Target: a mean nearest-neighbour distance of 2.638 Å for WTeSe (single layer), within 0.001 Å. Setting varied: biaxial strain in its plane. Method: PBE in CP2K. Keep in mind that the calculations are available at 0, +0.8, +1.6 and +2.4 % and at no other settings.

The first run, at 0 %, gives 2.627 Å. At this point the result is too low. It is known that stretching a crystal usually moves its atoms apart. Following that, the next run uses +1.6 %, and the value there is 2.639 Å. That meets the target within the tolerance, which ends the search after two runs.